Goal: a minimum optical phonon frequency of 168.29 cm⁻¹, within 4.00 cm⁻¹, among 10 crystals with the half-Heusler structure. Method AM05, program SIESTA 5.4.2, one crystal per run.

From earlier calculations, mean nearest-neighbour distance is already available for each candidate:

\begin{tabular}{lr}
\hline
candidate & mean nearest-neighbour distance (Å) \\
\hline
LiZnAs & 2.5677 \\
TaNiSi & 2.4266 \\
LiZnSb & 2.7493 \\
TiPtGe & 2.5670 \\
ScNiSb & 2.6065 \\
NbNiSi & 2.4305 \\
LiPtSi & 2.4672 \\
ZrPtGe & 2.6582 \\
HfPtGe & 2.6462 \\
LuNiSb & 2.6696 \\
\hline
\end{tabular}

The choice of candidates relies on earlier results for crystals with the half-Heusler structure, in which a larger mean nearest-neighbour distance has mostly come with a lower minimum optical phonon frequency.

Start with TaNiSi: 242.48 cm⁻¹. Above target, so larger mean nearest-neighbour distance next: HfPtGe, mean nearest-neighbour distance 2.6462 Å, gives 170.53 cm⁻¹. This is the crystal sought. Search closed.